Among 14 crystals that contain nitrogen, we look for one whose static permittivity lies within 1.0 of 5.4. The calculations use VASP at the PBEsol level, one candidate at a time. Values of minimum direct gap from earlier calculations are available for all candidates:

| candidate | structure | minimum direct gap (eV) |
|---|---|---|
| KMgScN2 | P-4m2 | 2.41 |
| Si5CN8 | F-43m | 1.98 |
| CsCSN | Pnma | 4.20 |
| Ca2BrN | R-3m | 2.31 |
| ZrSi5N8 | I-4 | 3.33 |
| Al3NO3 | R-3m | 4.11 |
| Mg2SiGeN4 | I-4 | 3.50 |
| Sc2AlInN4 | Cm | 1.54 |
| YAl2InN4 | P2/m | 1.51 |
| ScAl2InN4 | I-4 | 2.78 |
| SrCaNF | R3m | 1.85 |
| KNO2 | Cm | 2.56 |
| Lu2InN3 | P-3m1 | 1.91 |
| HfSi5N8 | F-43m | 3.38 |

In earlier results for crystals that contain nitrogen, crystals whose minimum direct gap is larger mostly have a static permittivity that is lower. This trend steers the search.

1. First, Ca2BrN is calculated, giving 13.6.
2. The result lies above the target. We therefore move to a larger minimum direct gap and try ScAl2InN4 (2.78 eV), which gives 10.8.
3. A straight line through the last two results puts the target at a minimum direct gap of about 3.69 eV. Of the remaining candidates, Mg2SiGeN4 comes closest (3.50 eV), and it gives 9.1.
4. Since the value is too high, Al3NO3 is tried next because of its larger minimum direct gap of 4.11 eV. Its result is 10.4.
5. The result for Al3NO3 moved away from the target, contrary to the rule of thumb, so the minimum direct gap does not determine the outcome on its own. The search continues. As the value exceeds the target, a crystal with a larger minimum direct gap is chosen next. This is CsCSN, at 4.20 eV, and the result is 6.0.

With this result inside the tolerance, the crystal sought has been found.